Searching crystals of space group P6_3/mmc for a target density

We want to find, among 10 crystals of space group P6_3/mmc, one with a density of 8.372 g/cm³, give or take 0.400 g/cm³. Candidates are calculated one after another with LDA in the unnamed plane-wave code.

The table below gives the mean atomic mass of each candidate, which is already known.

```
candidate  mean atomic mass (u)
Ti                        47.87
Rh                       102.91
Cd                       112.41
Nb                        92.91
GaSe                      74.35
Mn                        54.94
Sr2MgAl3                  46.75
ReB2                      69.28
MgO                       20.15
Ca                        40.08
```

Earlier results for crystals of space group P6_3/mmc show that those with a higher mean atomic mass mostly have a higher density, which guides the choice.

The first candidate is MgO, and its density comes out as 3.136 g/cm³.

Too low, then, so we look for a higher mean atomic mass and pick Mn (54.94 u). The result is 8.623 g/cm³.

That makes this the crystal we were after, and the search is complete.